### Crystals of space group Cmmm: search for a crystal with the required volume per atom

Which of 13 crystals of space group Cmmm has a volume per atom of 14.804 Å³, within 0.500 Å³? Candidates were calculated one at a time using SevenNet-l3i5 in SevenNet. The mean atomic mass was known for each candidate in advance:

```
candidate	mean atomic mass (u)
IrSnO4	62
TiVO4	27
ZnCu3F8	34
PtMoSe4	101
ZrTeO4	47
Sr4TiRuO8	45
RbKFe4As4	65
Ti3GeO8	29
Zn2SeO	56
BaCaZr2O6	46
CrIrO4	51
HfTi2Pb3S9	79
AlWS4	57
```

The choice was guided by earlier results for crystals of space group Cmmm, among which a higher mean atomic mass mostly went with a larger volume per atom. The initial candidate, PtMoSe4, yielded a volume per atom of 22.799 Å³. Too high. The next candidate, RbKFe4As4, had a lower mean atomic mass (65 u) and gave 20.498 Å³. The value was above the target. BaCaZr2O6 followed, with a lower mean atomic mass of 46 u, and yielded 14.656 Å³. The requirement was met, and no further crystals were examined.